## Pb2SeS (R-3m): setting the lattice parameter a by pressure

At which pressure does the lattice parameter a of Pb2SeS (R-3m) reach 4.28 Å, within 0.01 Å? Calculations with PET-OMat-S in UPET answer this. Runs are possible only at 0, 1.5, 3 and 4.5 GPa.

First run: 0 GPa, giving 4.32 Å.

It is known that pressure usually shortens the lattice parameters. With the current value too high, that points to 1.5 GPa, and the run there gives 4.28 Å. This falls within the tolerance, so the search for 4.28 Å ends with two runs.